This search finds the thickness of a film with (001) faces that gives BaO2 (I4/mmm) a band gap of 2.82 eV, within 0.01 eV. Each run is an r2SCAN calculation in VASP. Calculations are available only at 6.8, 10.1, 13.5 and 16.9 Å.

The search starts at 13.5 Å, which gives 2.84 eV. This is too high, and a single run does not show which way to go. A second run at 16.9 Å gives 2.81 eV. The result lies close enough to 2.82 eV, within the tolerance, and the search is complete.